Determination of the strain along [100] under uniaxial stress at which TaTe2 (C2/m) attains a specified volume per atom

The strain along [100] under uniaxial stress at which the volume per atom of TaTe2 (C2/m) reaches 24.946 Å³, within 0.030 Å³, is sought. It is determined by calculations with PBE+D3(BJ) in VASP 6.6.1. The available settings are restricted to -2, -1, 0, +1 and +2 %.

At 0 %, a value of 25.221 Å³ is obtained.

So far the value is too high. It is known that stretching a crystal usually gives it more volume, and the search is therefore moved to -2 %, where 24.944 Å³ results. Agreement with the target within the tolerance is reached, and the search is closed, two runs having been made.